Searching crystals of three elements for one with the wanted density

Here is how I searched 11 crystals of three elements for a density of 4.14 g/cm³, to within 0.20 g/cm³. Each candidate was calculated separately with r2SCAN in the unnamed plane-wave code. I already had the mean atomic mass for all of them:

| candidate | structure | mean atomic mass (u) |
|---|---|---|
| Ga3SbN4 | Cm | 48.4 |
| CsFeS2 | Immm | 63.2 |
| TaNb3C3 | R3m | 70.8 |
| Cs3CeF6 | Fm-3m | 65.3 |
| Zn2CdTe3 | P3m1 | 104.3 |
| GaIn2P3 | Imm2 | 65.4 |
| AgPt2Ru | P3m1 | 149.8 |
| MgSnO2 | Imma | 43.8 |
| Y2BiSb | P4/mmm | 127.1 |
| FePdB2 | Pmn2_1 | 46.0 |
| HfCuN2 | I4_1/amd | 67.5 |

I chose with one rule in mind: for crystals of three elements, earlier results show the mean atomic mass and the density mostly rise together, so a higher mean atomic mass points to a higher density.

For GaIn2P3, my first calculation, I got 4.56 g/cm³. The result exceeded the target, and a candidate with a lower mean atomic mass was chosen, CsFeS2 at 63.2 u. This gave 3.54 g/cm³. As the last result was too low, the search moved to a higher mean atomic mass and took Cs3CeF6 (65.3 u), giving 4.12 g/cm³. That makes this the crystal I was after, matching 4.14 g/cm³ closely enough.